## Finding the crystal among crystals that contain cadmium with the wanted maximum zone-centre phonon frequency without LO shift

This search goes through 12 crystals that contain cadmium looking for a maximum zone-centre phonon frequency without LO shift of 315.5 cm⁻¹, within 20.0 cm⁻¹. We run PET-OMat-S in UPET 0.3.1 on one candidate at a time.

Earlier calculations already give the volume per atom of each candidate, listed below.

\begin{tabular}{lrr}
\hline
candidate & structure & volume per atom (Å³) \\
\hline
Al3CdPd2 & Fmm2 & 17.42 \\
CdTe & zinc blende & 36.38 \\
ScAlCdAu & F-43m & 19.10 \\
Be4CdSe4S & Imm2 & 18.86 \\
Ti3CdN & Pm-3m & 14.69 \\
ZrCd2 & cubic Laves & 21.67 \\
CdAuSn2 & P-3m1 & 26.64 \\
Mg2CdCuO4 & Pm & 13.23 \\
AlInCdO4 & R3m & 12.70 \\
Cd2GeSnO6 & R3 & 11.89 \\
MnZnCdSe3 & Imm2 & 26.29 \\
CdMoSnO6 & P312 & 13.31 \\
\hline
\end{tabular}

For crystals that contain cadmium, past results suggest that a lower maximum zone-centre phonon frequency without LO shift usually comes with a larger volume per atom. We pick candidates with that in mind.

The first candidate is CdTe, and it gives 129.3 cm⁻¹. Since we fell short, the next candidate is MnZnCdSe3, whose volume per atom is smaller at 26.29 Å³. It comes out at 214.2 cm⁻¹. Going by a linear estimate from the last two results, the target lies at a volume per atom of about 14.25 Å³. The best match left is Ti3CdN at 14.69 Å³, giving 600.3 cm⁻¹. The straight line through the last two results reaches the target at a volume per atom of about 23.25 Å³, so ZrCd2, with 21.67 Å³, is next. It comes out at 236.9 cm⁻¹. Drawing a straight line through the two latest results, the target should sit at a volume per atom of roughly 20.16 Å³. Among those left, ScAlCdAu is nearest at 19.10 Å³. Its result is 234.3 cm⁻¹. Contrary to the rule of thumb, ScAlCdAu took us further from the target. Clearly the volume per atom doesn't decide everything, and the search goes on. Since we fell short, the next candidate is Al3CdPd2, whose volume per atom is smaller at 17.42 Å³. It comes out at 312.1 cm⁻¹. This crystal meets the target of 315.5 cm⁻¹, which completes the search.